This search covers 11 crystals that contain selenium. The goal is a band gap of 3.385 eV, within 0.090 eV. Candidates are calculated one at a time with GLLB-SC in GPAW. The crystal structures were relaxed beforehand with PBE. The table below lists the candidates with their known mean atomic mass.

```
candidate           mean atomic mass (u)
Zn2Cd2TeSe3 (Pmm2)                 90.01
Si2SeS3 (C2)                       38.55
Zn4TeSe2S (I-42m)                  72.39
Zn3SeS2 (C222)                     56.54
MgZn2SeS2 (I-4m2)                  49.69
GaTlTeSe (Fmmm)                   120.17
MgCd3SeS3 (P3m1)                   67.09
Mg2TeSe (P4/mmm)                   63.80
Cd2SeS (Ima2)                      83.96
Zn2TeSe (R3m)                      84.33
ZnCd2Se3 (I-4m2)                   87.85
```

Earlier data on crystals that contain selenium help here. In these, the band gap is mostly smaller where the mean atomic mass is higher. This tells us which candidate to try.

First comes MgCd3SeS3. The calculated band gap is 2.704 eV. The result is below the target. The next candidate should have a lower mean atomic mass. We take Zn3SeS2, whose mean atomic mass is 56.54 u. It gives 1.877 eV. The result for Zn3SeS2 moved away from the target. This goes against the rule of thumb. So the mean atomic mass is not all that counts. We continue the search. We are below the target. Next is Si2SeS3, with a lower mean atomic mass of 38.55 u. Its result is 4.880 eV. By a straight line through the last two results, we need a mean atomic mass of about 47.51 u. MgZn2SeS2 has 49.69 u, the nearest value left. Its result is 3.371 eV. With 3.371 eV, MgZn2SeS2 hits the target. The search ends after four runs.